Using PBE+D3(BJ) in GPAW, we searched for the pressure that brings the minimum direct gap of GaInO3 (I4/mcm) to 0.65 eV, with a tolerance of 0.01 eV. The structures used here were relaxed beforehand with PBEsol. Only the settings 0, 2.5, 5 and 7.5 GPa were available for runs, and no values between them have been computed.

At 0 GPa, the first calculation returned 0.52 eV.

After the first run, made at an extreme of the range, came out too low, the direction of the search was fixed, and the following run at 2.5 GPa produced 0.56 eV.

The last two runs, joined by a straight line, point to about 8.1 GPa. At 7.5 GPa, the nearest setting we could use, the calculation gave 0.65 eV.

This lies within the tolerance, so the search ended here after three runs.